Our target is a density of 8.404 g/cm³ for In3Ag (I4/mmm), with a tolerance of 0.020 g/cm³. The setting we vary is the biaxial strain in the (001) plane, and each run uses PBEsol in VASP 6.6.1. The available settings are -2, -1, 0, +1 and +2 %. Calculations at any other setting cannot be requested.

We start at 0 % and obtain 8.310 g/cm³. The current value is too low. Since stretching a crystal usually lowers its density, the next setting has to lie on the side that corrects this, which is −1 %. It gives 8.402 g/cm³. That is close enough to 8.404 g/cm³ to fall within the tolerance, and the search stops after two runs.